Matching a target band gap within a set of crystals that contain gallium

Among 12 crystals that contain gallium, we look for one with a band gap of 3.5 eV within 0.1 eV, calculating the band gap with PBE in VASP for one candidate at a time. The mean atomic mass of each candidate is already known and appears in the following table.

| candidate | mean atomic mass (u) |
|---|---|
| Ga3InAs4 (Amm2) | 77.96 |
| Ga2BiAs (P3m1) | 105.84 |
| GaInTe3 (P6_3/mmc) | 113.47 |
| AlGa4N5 (Cm) | 37.59 |
| GaSbSe3 (Cc) | 85.68 |
| Sc2AlGaIn2N6 (Pmm2) | 41.69 |
| Al2Ga5N7 (R-3m) | 35.76 |
| LuGa3O6 (R3) | 48.01 |
| Y2Sc9GaN12 (C2/m) | 34.18 |
| AlGa2In3Sb6 (P1) | 103.45 |
| Li4AlGa3O8 (C2) | 24.49 |
| Sc2Ga3BN6 (Cm) | 32.83 |

Among crystals that contain gallium, a higher mean atomic mass mostly goes with a smaller band gap, according to earlier results. The search uses this to pick the next candidate.

For the first candidate, Ga2BiAs, the calculation yields 0.0 eV. The value falls short of the target, so we move to Sc2Ga3BN6, whose mean atomic mass of 32.83 u is lower. It gives 2.1 eV. To bring the result up, we take a crystal with a lower mean atomic mass, namely Li4AlGa3O8 at 24.49 u. Its result is 3.5 eV. This crystal meets the target of 3.5 eV, and the search stops.